Using PBE in Quantum ESPRESSO 7.5, we look for the pressure at which GaNi2Ru (Heusler) has a mean nearest-neighbour distance of 2.5054 Å, give or take 0.0020 Å. Calculations are only available at the following settings: 0, 4, 8 and 12 GPa.

At 4 GPa, the first run gives 2.5189 Å. So far the result is too high. We know that pressure usually brings the atoms closer together, and that points the search toward 8 GPa. The run with 8 GPa gave 2.5042 Å. This is close enough to the target of 2.5054 Å, and the search ends after two runs. Between the runs, an interpolation puts exactly 2.5054 Å at roughly 7.67 GPa.